The strain along [100] under uniaxial stress is to be found at which Sr2HfTiO6 (Amm2) has a mean nearest-neighbour distance of 2.0848 Å, within 0.0010 Å. Calculations are done with PBEsol in VASP. Only the settings -2.4, -1.2, 0, +1.2 and +2.4 % can be used for runs.

A first run at 0 % gives 2.0719 Å.

So far the result is too low. It is known that stretching a crystal usually moves its atoms apart. The next setting was therefore +2.4 %, which gave 2.0842 Å.

With this, the target of 2.0848 Å is matched within the tolerance. The search ends here.